## Adjusting strain along [001] under uniaxial stress to obtain a given minimum optical phonon frequency for Si2N2O (Cmc2_1)

The question taken up next concerns Si2N2O (Cmc2_1): which strain along [001] under uniaxial stress gives it a minimum optical phonon frequency of 176.0 cm⁻¹, to within 0.6 cm⁻¹? It is settled by calculations with PBE in VASP. Calculations are available at -1, -0.5, 0, +0.5 and +1 % and at no other settings.

The search opens with a run at 0 %, which gives 174.9 cm⁻¹. This is too low. Since a single run does not show in which direction to move, a second run is made at +1 %. It gives 168.1 cm⁻¹. The value moved away from the target. A run at -0.5 %, on the other side, yields 177.9 cm⁻¹. Between -0.5 % and 0 %, two adjacent settings, the target of 176.0 cm⁻¹ is passed, but both results miss it by more than the tolerance. Of these, 0 % comes nearest, at 174.9 cm⁻¹. Linear interpolation places the target at about -0.18 %.